Calculations with r2SCAN, carried out in VASP, were used to determine the strain along [100] under uniaxial stress at which the volume per atom of LiAg3Pd2H4 (Amm2) equals 11.21 Å³ within 0.01 Å³. Calculations are available only at the following settings: -1, 0, +1 and +2 %.

At +1 %, the initial calculation yields 11.26 Å³. As stretching a crystal usually gives it more volume, and the value obtained so far was too high, the search continued with −1 %. The result was 11.16 Å³. A linear estimate from the last two results places the target near 0.0 %. The closest setting, 0 %, gives 11.21 Å³. The result is close enough to 11.21 Å³, so no further runs are needed. The search took three runs.